Goal: a maximum zone-centre phonon frequency without LO shift of 306.1 cm⁻¹, within 20.0 cm⁻¹. Candidates: 11 crystals that contain lanthanum. Method: r2SCAN in the unnamed code, one candidate per run.

The table lists the volume per atom for each candidate. These values come from earlier calculations.

<table>
<tr><th>candidate</th><th>structure</th><th>volume per atom (Å³)</th></tr>
<tr><td>KLaHf2Se6</td><td>P4/mmm</td><td>27.8</td></tr>
<tr><td>LaAl3Hg</td><td>I4mm</td><td>21.8</td></tr>
<tr><td>Ba2LaTaO6</td><td>C2/m</td><td>16.2</td></tr>
<tr><td>LaAl2Ge2</td><td>P-3m1</td><td>22.5</td></tr>
<tr><td>LaVO4</td><td>I4_1/amd</td><td>15.2</td></tr>
<tr><td>LaS</td><td>rock salt</td><td>25.5</td></tr>
<tr><td>LaInSe3</td><td>Pnma</td><td>26.9</td></tr>
<tr><td>LaBi2ClO4</td><td>P4/mmm</td><td>17.9</td></tr>
<tr><td>LaAu2Si2</td><td>I4/mmm</td><td>19.6</td></tr>
<tr><td>Cs2LiLaBr6</td><td>Fm-3m</td><td>36.3</td></tr>
<tr><td>La4Y2O9</td><td>R3</td><td>15.5</td></tr>
</table>

In crystals that contain lanthanum, volume per atom and maximum zone-centre phonon frequency without LO shift mostly move in opposite directions: a larger volume per atom goes with a lower maximum zone-centre phonon frequency without LO shift. Earlier results show this, and we use it here.

The first candidate is Ba2LaTaO6. Its maximum zone-centre phonon frequency without LO shift comes out at 783.7 cm⁻¹.

Above the target. Next candidate: KLaHf2Se6, with a larger volume per atom of 27.8 Å³. Result: 268.5 cm⁻¹.

A straight line through the last two results reaches the target at a volume per atom near 27.0 Å³. The closest candidate still left is LaInSe3 (26.9 Å³), which gives 194.4 cm⁻¹.

For LaInSe3, the value moved the wrong way. The volume per atom alone does not decide the result. We continue. Since the result is too low, we choose a crystal with a smaller volume per atom. This is LaAl2Ge2, at 22.5 Å³. Its result is 293.1 cm⁻¹.

This crystal meets the target of 306.1 cm⁻¹. The search ends after four runs.